## The density of states near the Fermi level of crystals that contain niobium and a search for a chosen value

Here we search 11 crystals that contain niobium for one whose density of states near the Fermi level comes to 0.30 states/eV per atom within 0.03 states/eV per atom. Calculations with PBE+SOC in FLEUR are run for one candidate at a time. Keep in mind that a different method, PBEsol, was used to relax the crystal structures before these calculations were done.

Here are the candidates with their mean atomic mass, which is known in advance.

| candidate | structure | mean atomic mass (u) |
|---|---|---|
| NbN | WC type | 53.5 |
| Nb2Mo3 | R-3m | 94.7 |
| NbAl | P-3m1 | 59.9 |
| NbW2 | I4/mmm | 153.5 |
| TiNb2 | CdI2 type | 77.9 |
| NbAl3 | I4/mmm | 43.5 |
| NbPtSi2 | Pmmm | 86.0 |
| NbRe2 | I4/mmm | 155.1 |
| TaNb2C3 | P-3m1 | 67.1 |
| HfNbC2 | R-3m | 73.9 |
| HfNbCN | P4/mmm | 74.4 |

To choose among the candidates, we relied on a trend seen in earlier results for crystals that contain niobium: a higher mean atomic mass mostly goes with a higher density of states near the Fermi level.

We begin the search with NbN and obtain a density of states near the Fermi level of 0.12 states/eV per atom. This is too low, so we next take a crystal with a higher mean atomic mass: HfNbC2, whose mean atomic mass is 73.9 u. It gives 0.31 states/eV per atom. That matches the target of 0.30 states/eV per atom, and so this crystal is the one sought. The search took two runs in total.